Among 12 crystals of two elements, one with a minimum direct gap of 1.71 eV, within 0.20 eV, was sought. Candidates were calculated one after another with r2SCAN+rVV10 in VASP 6.6.1. Before these calculations, the structures were relaxed with PBEsol.

The mean atomic mass of each candidate was already known and is listed below.

| candidate | structure | mean atomic mass (u) |
|---|---|---|
| SiO2 | C222_1 | 20.03 |
| SnO2 | P3_121 | 50.24 |
| WO3 | P-42_1m | 57.96 |
| SiC | R3m | 20.05 |
| Ta2O5 | Pmmn | 63.13 |
| ZnSe | wurtzite | 72.18 |
| Cs2Te | Pnma | 131.14 |
| GaP | wurtzite | 50.35 |
| CdTe | wurtzite | 120.00 |
| SiC | wurtzite | 20.05 |
| Si3N4 | P6_3/m | 20.04 |
| InTe | C2/m | 121.21 |

The choice of candidates followed a trend seen in earlier results for crystals of two elements: where the mean atomic mass was higher, the minimum direct gap was mostly smaller.

For WO3, the first candidate, the result was 1.46 eV. Below target, so the search moved to a lower mean atomic mass: GaP (50.35 u) gave 1.73 eV. With this result inside the tolerance, the crystal was identified and no further candidates were examined. The search used two runs.